Finding the thickness of a film with (110) faces that gives SrB6 (Pm-3m) the wanted mean nearest-neighbour distance

The question is at which thickness of a film with (110) faces the mean nearest-neighbour distance of SrB6 (Pm-3m) reaches 1.8535 Å, within 0.0010 Å. I answered it with PBEsol calculations in GPAW 26.7.0. At the moment the only settings I can compute are 5.9, 8.9, 11.8 and 14.8 Å.

I started at 8.9 Å. That gives 1.8672 Å.

That is too high. One run doesn't show which way to go, so I made a second one at 11.8 Å. It gives 1.8732 Å.

The last step moved the result away from the target. 5.9 Å, on the opposite side, gives 1.8532 Å.

This is close enough to 1.8535 Å. The search ends after three runs.